Which of the crystals with the cubic perovskite structure reaches the target lattice parameter a

Which of 11 crystals with the cubic perovskite structure reaches a lattice parameter a of 3.88 Å within 0.06 Å? We answer this by calculating each candidate in turn with WC in SIESTA 5.4.2. For every candidate, we know the mean atomic mass in advance, as the table shows.

\begin{tabular}{lr}
\hline
candidate & mean atomic mass (u) \\
\hline
BaZrO3 & 55.3 \\
BaMoO3 & 56.3 \\
CaSnO3 & 41.4 \\
BaZrS3 & 64.9 \\
TaAgO3 & 67.4 \\
BaFeO3 & 48.2 \\
BaTaO3 & 73.3 \\
KSnI3 & 107.7 \\
CsPbF3 & 79.4 \\
CsSnCl3 & 71.6 \\
LaTiO3 & 47.0 \\
\hline
\end{tabular}

Earlier results for crystals with the cubic perovskite structure show that those with a higher mean atomic mass mostly have a larger lattice parameter a. This guides the choice of candidates.

For KSnI3, the first candidate, we obtain a lattice parameter a of 6.18 Å. Too high. The next candidate, BaFeO3, has a lower mean atomic mass (48.2 u) and yields 3.91 Å. The search therefore ends with this crystal after two runs.